Search of crystals that contain aluminium by effective hole mass

Goal: an effective hole mass of 0.539 mₑ, within 0.060 mₑ. Candidates: 11 crystals that contain aluminium. Method: revPBE in SIESTA, one candidate per run. The geometries used here were relaxed with another method, PBE. We already have the band gap of each candidate from earlier calculations. They are listed below.

| candidate | structure | band gap (eV) |
|---|---|---|
| CaAl4PbS8 | P422 | 3.2 |
| BaHfAl2O6 | Imm2 | 3.9 |
| Al4InSb5 | R3m | 0.8 |
| Al3Ga2InP6 | Cm | 1.6 |
| Sc2AlN3 | C2/m | 0.5 |
| Al4GaAs2P3 | Imm2 | 1.5 |
| AlFe2BiO6 | R3 | 0.7 |
| Al4SbAsP2 | R3m | 0.4 |
| ScAlGa2O6 | R3 | 3.9 |
| HfAl2PbO6 | Imm2 | 3.1 |
| LaScAl2O6 | P-3m1 | 3.6 |

Earlier results for crystals that contain aluminium help here. In these, the effective hole mass is mostly larger when the band gap is larger. First candidate: AlFe2BiO6. Result: 1.462 mₑ. Too high. Next is Al4SbAsP2, whose band gap is smaller (0.4 eV). The result is 0.275 mₑ. Draw a straight line through the last two results. It meets the target at a band gap of about 0.5 eV. So we try Sc2AlN3, whose band gap is 0.5 eV. It gives 0.420 mₑ. Step back over the results. The rule and the values so far bound the band gap from 0.5 eV to 0.7 eV. No untried candidate fits inside these bounds. Best value reached: 0.420 mₑ, for Sc2AlN3. Runs made in total: three runs.